# Search for a target effective electron mass among crystals of space group Amm2 that contain oxygen

Which of 10 crystals of space group Amm2 that contain oxygen has an effective electron mass of 0.44 mₑ, within 0.08 mₑ? The effective electron mass is calculated with PBEsol in GPAW, one candidate at a time. Below is the band gap of each candidate, taken from earlier calculations.

\begin{tabular}{lr}
\hline
candidate & band gap (eV) \\
\hline
Mg3ZnS3O & 2.16 \\
KHf2AlO6 & 3.11 \\
KZr2AlO6 & 3.31 \\
BaSi2PbO6 & 2.87 \\
Sr2ZrHfO6 & 3.57 \\
Mg2CrMoO8 & 2.58 \\
KTi2AlO6 & 3.06 \\
PbZrO3 & 2.55 \\
BaHf2PbO6 & 3.64 \\
KScSn2O6 & 1.27 \\
\hline
\end{tabular}

Earlier results for crystals of space group Amm2 that contain oxygen show that those with a larger band gap mostly have a larger effective electron mass. This trend guided the choice of candidates.

BaHf2PbO6 comes first and gives an effective electron mass of 0.92 mₑ. Too high, so the search moves to a smaller band gap. KHf2AlO6, with 3.11 eV, gives 0.58 mₑ. A linear estimate from the last two results gives a band gap of about 2.89 eV. Of the remaining candidates, BaSi2PbO6 (2.87 eV) is closest. It yields 0.48 mₑ. The crystal matches the target of 0.44 mₑ. The search ends after three runs.